Calculations with PBE in GPAW 26.7.0 are used to identify which of 12 films with (100) faces has an ionisation energy of 5.152 eV, to within 0.100 eV. They are done one candidate at a time. The geometries entering these calculations come from an earlier relaxation with PBEsol.

The table below lists the band gap of every candidate, taken from earlier calculations.

| candidate | crystal structure | film | band gap (eV) |
|---|---|---|---|
| Ga2InSb3(100) | Imm2 | 4.4 Å | 1.050 |
| ZrSi3O8(100) | Cmmm | 9.1 Å | 1.888 |
| Hf3Ti2O10(100) | – | 9 Å, Ti at the surface | 1.576 |
| Si2CN4(100) | Aea2 | 13.8 Å | 3.695 |
| SiGeSn(100) | Imm2 | 4.1 Å, H-capped | 1.856 |
| LiSnSb(100) | Cmc2_1 | 6.4 Å | 0.309 |
| SiO2(100) | P4_12_12 | 10.1 Å | 2.373 |
| HfTiO4(100) | C2 | 4.8 Å | 3.907 |
| In2CuPS2(100) | I-4m2 | 8.0 Å | 0.329 |
| In3SbAsP(100) | Imm2 | 10.9 Å | 0.533 |
| TiGeO4(100) | Pmn2_1 | 7.3 Å | 1.684 |
| GaIn2P3(100) | I-4m2 | 8.1 Å | 1.232 |

In earlier results for films with (100) faces, the band gap and the ionisation energy mostly rise together: a larger band gap goes with a higher ionisation energy. This is used to select the next candidate.

The calculation for HfTiO4(100), the first candidate, yields 7.949 eV.

This is too high, so a crystal with a smaller band gap is chosen next: GaIn2P3(100), with a band gap of 1.232 eV. It gives 5.131 eV.

Since this is within the tolerance, this crystal is the one that was looked for.